I wanted to find the strain along [001] under uniaxial stress at which Pt3Ir5WMo7 (Pm) had a volume per atom of 14.78 Å³, to within 0.01 Å³, and ran PBEsol calculations in VASP 6.6.1 to find it. I was limited to runs at -1, 0, +1 and +2 %, so no intermediate settings were tried.

At 0 %, the first result was 14.68 Å³. Since stretching a crystal usually gives it more volume and the current value was too low, the next run went to +1 %. That run gave 14.75 Å³. The result had moved toward the target without reaching it, so I pushed on to +2 % and got 14.82 Å³. In the end there was no suitable setting. The target of 14.78 Å³ fell between the results of +1 % and +2 %, adjacent settings whose values both lay outside the tolerance. The nearer one was +1 %, with 14.75 Å³, and a linear estimate placed the target near +1.4 %.